## Tuning the minimum direct gap of YAl2InN4 (Pmmm) by changing the pressure

In this example we wanted to know at which pressure the minimum direct gap of YAl2InN4 (Pmmm) reached 1.30 eV, within 0.01 eV. We answered this with PBEsol calculations in FLEUR. We restricted ourselves to 0, 2.5, 5 and 7.5 GPa, because no calculations could be carried out at any other setting.

The first run, at 0 GPa, gave 1.21 eV. We had started at one end of the range, and the result there was already too low. Because no setting lay further out on that side, the search could only continue in the other direction. The next run used 2.5 GPa and returned 1.30 eV. This met the target of 1.30 eV within the tolerance, so we stopped.